Task: pick out, from 11 point defects in crystals that contain arsenic, one with a defect formation energy of 1.49 eV (within 0.10 eV). The defect formation energy comes from MACE-MPA-0 runs in MACE 0.3.16, one crystal per run.

The table shows the outward shift of the neighbours for every candidate, taken from earlier calculations.

| candidate | crystal structure | defect | mean outward shift of neighbours (Å) |
|---|---|---|---|
| AlGaSbAs | Pmm2 | Ga-on-Al antisite, cell of 32 atoms | 0.0 |
| Ga3InSb3As | Amm2 | Sb vacancy (next to 2 Ga and 2 In), cell of 31 atoms | -0.6 |
| Ga6SbAs3P2 | P3m1 | As-on-P antisite (site 1 of 2), cell of 36 atoms | 0.1 |
| AlGa7As8 | Cm | Ga vacancy (site 4 of 5), cell of 31 atoms | -0.3 |
| Al3SbAsP | P3m1 | As-on-P antisite, cell of 24 atoms | 0.1 |
| Al2In3Sb3As2 | Imm2 | In-on-Al antisite (next to 2 As and 2 Sb), cell of 30 atoms | 0.2 |
| Ga3In2As4P | R3m | Ga vacancy (site 1 of 3), cell of 29 atoms | -0.2 |
| CdPbAs2 | I-42d | As vacancy, cell of 31 atoms | 0.1 |
| BAs | I-4m2 | B vacancy, −0.8% biaxial strain in the (001) plane, cell of 31 atoms | -0.1 |
| Ga4InAs5 | R3m | As vacancy (site 2 of 5), cell of 29 atoms | -0.4 |
| Ga3In2As5 | R3m | In-on-Ga antisite (site 3 of 3), cell of 40 atoms | 0.1 |

Earlier results for point defects in crystals that contain arsenic show a pattern. Those with a larger outward shift of the neighbours mostly have a lower defect formation energy. This guides our choice. Start with the As vacancy in Ga4InAs5. The calculated defect formation energy is 2.76 eV. A larger outward shift of the neighbours should bring the value down. So we try the Ga vacancy in Ga3In2As4P, at -0.2 Å. The result is 2.46 eV. That is too high. So we pick a crystal with a larger outward shift of the neighbours: the As-on-P antisite in Ga6SbAs3P2, whose outward shift of the neighbours is 0.1 Å. It gives 0.03 eV. Drawing a straight line through the last two results suggests an outward shift of the neighbours of about -0.1 Å. Next is the B vacancy in BAs, which comes nearest with -0.1 Å. It returns 1.42 eV. So this crystal is the one sought. We stop here.